## Matching a target minimum direct gap within crystals that contain sulfur

Among 8 crystals that contain sulfur, the aim is to find one whose minimum direct gap is 2.267 eV, within 0.040 eV. Each candidate is calculated in turn with r2SCAN using GPAW 26.7.0. The calculations start from structures that had already been relaxed with HSE06+D3. The table below gives the mean atomic mass of every candidate, which is known in advance.

| candidate | mean atomic mass (u) |
|---|---|
| PtS2 (CdI2 type) | 86.40 |
| MoS2 (P6_3/mmc) | 53.36 |
| AlS (P6_3/mmc) | 29.52 |
| GaS (P6_3/mmc) | 50.89 |
| GaS (R-3m) | 50.89 |
| ZrS2 (CdI2 type) | 51.78 |
| InS (P6_3/mmc) | 73.44 |
| Ga2SeS (Cm) | 62.62 |

Among crystals that contain sulfur, a higher mean atomic mass has mostly gone with a smaller minimum direct gap in earlier results, and the search uses this as a guide.

The first candidate is AlS, with a minimum direct gap of 2.792 eV. To bring the value down, a crystal with a higher mean atomic mass is chosen: GaS (P6_3/mmc), at 50.89 u. It gives 2.289 eV. That matches the target of 2.267 eV, and the search stops with this crystal.